Finding the strain along [1-100] under uniaxial stress that gives Pd3P2S8 (P-3m1) a target effective hole mass

This section finds the strain along [1-100] under uniaxial stress that gives Pd3P2S8 (P-3m1) an effective hole mass of 1.260 mₑ. The tolerance is 0.006 mₑ. PBE+D3(BJ) calculations in VASP 6.6.1 are used. Runs are possible only at -3, -1.5, 0, +1.5 and +3 %.

The search begins at +1.5 %, which gives 1.242 mₑ.

The value is below the target. To find the direction, we run at +3 % and get 1.259 mₑ. This is within the tolerance, so the search ends.